## Progress report: searching crystals that contain hafnium for a given formation energy

The task is to find, among 14 crystals that contain hafnium, a crystal whose formation energy is -0.866 eV/atom to within 0.100 eV/atom. Each candidate is calculated separately using SevenNet with SevenNet-l3i5.

Here are the known values of the mean nearest-neighbour distance for the candidates, taken from earlier calculations.

```
candidate   structure  mean nearest-neighbour distance (Å)
MgSc6HfO12         C2                                1.997
Hf2TiNb2C5        R3m                                2.252
KScHf2O6       P4/mmm                                2.186
Hf2GeO6         P-3m1                                2.115
HfMoN            P3m1                                2.148
HfSnS4             Pc                                2.579
Zr2HfCN2         Imm2                                2.291
HfSiGe2O8          P2                                1.837
Ce2HfO6         P-3m1                                2.250
Hf2TiO6          Immm                                2.136
HfCrSb2         P-3m1                                2.774
Hf3NbO8         P-4m2                                2.049
K4HfCS6          Imm2                                2.386
Hf2Ag          I4/mmm                                3.024
```

To choose the next candidate, I relied on earlier results for crystals that contain hafnium: in these, a larger mean nearest-neighbour distance mostly comes with a higher formation energy. The first calculation, for Hf2TiO6, gives -3.213 eV/atom. Since the result is too low, I moved to HfCrSb2, whose mean nearest-neighbour distance is larger at 2.774 Å. The result is -0.220 eV/atom. A straight line through the last two results puts the target at a mean nearest-neighbour distance of about 2.636 Å. Of the remaining candidates, HfSnS4 comes nearest (2.579 Å), and it gives -0.803 eV/atom. This is the crystal I was looking for, so the search ends after three runs.